Which of these 11 crystals of three elements reaches a minimum direct gap of 2.4 eV within 0.1 eV? Running them in turn with PBEsol+D3(BJ) in VASP. Mean nearest-neighbour distance of the candidates, from earlier calculations:

```
candidate,mean nearest-neighbour distance (Å)
Ge2N2O (Imm2),1.8122
MgAl2H8 (P-3m1),1.6386
ZnCd3Se4 (P-43m),2.4983
ZnGeAs2 (I-42d),2.4161
AlGa2P3 (P6_3mc),2.3369
GaAlSb2 (P-4m2),2.6287
Al2BAs3 (P3m1),2.2504
AlGa2As3 (Imm2),2.4298
NaHS (P2_1/m),1.7508
ZnSnO3 (R3c),2.0005
Mg2SbN3 (Cmc2_1),2.0014
```

Earlier results on crystals of three elements: as the mean nearest-neighbour distance rises, the minimum direct gap mostly falls. A larger mean nearest-neighbour distance usually means a smaller minimum direct gap. This guides which candidate to try.

1. Run 1 is MgAl2H8. Its minimum direct gap comes out at 4.8 eV.
2. The value is too high. With a larger mean nearest-neighbour distance of 2.2504 Å, Al2BAs3 is next and gives 0.5 eV.
3. From the last two results, a straight line points to a mean nearest-neighbour distance of about 1.9801 Å. Ran ZnSnO3 (2.0005 Å): 1.3 eV.
4. Linear estimate for mean nearest-neighbour distance: 1.6569 Å. NaHS is closest among those left, with 1.7508 Å. Value 3.3 eV.
5. Linear estimate: mean nearest-neighbour distance near 1.8632 Å. Nearest remaining candidate is Ge2N2O, at 1.8122 Å. Got 3.0 eV.

End of search. Going by the results and the rule used, the mean nearest-neighbour distance we want is between 1.8122 Å and 2.0005 Å. No candidate left to try is in that window. Nearest so far: Ge2N2O (3.0 eV).